### Finding the biaxial strain in the (11-20) plane that gives ScGaN2 (P3m1) a target mean nearest-neighbour distance

At which biaxial strain in the (11-20) plane does the mean nearest-neighbour distance of ScGaN2 (P3m1) reach 2.0529 Å, within 0.0020 Å? We answer this with BLYP calculations in SIESTA. The available settings are -2, -1, 0, +1 and +2 %, and no others can be used for a run.

At 0 %, the starting point, the result is 2.0367 Å. At this point the value is too low. Recall that stretching a crystal usually moves its atoms apart. Following this, we move to +2 %, which gives 2.0523 Å. With this, we are within the tolerance of the target, and no further runs are needed.